The density of AlGaO3 (Cm) is to be brought to 4.693 g/cm³, within 0.005 g/cm³, by adjusting the biaxial strain in the (001) plane. Each setting is calculated with PBE using VASP. Calculations are available only at the following settings: -0.5, 0, +0.5 and +1 %.

A first calculation at 0 % gives 4.658 g/cm³.

It is known that stretching a crystal usually lowers its density. With the current value too low, the next run therefore uses -0.5 % and returns 4.691 g/cm³. That is close enough to 4.693 g/cm³, and no further runs are made. In total two runs were needed.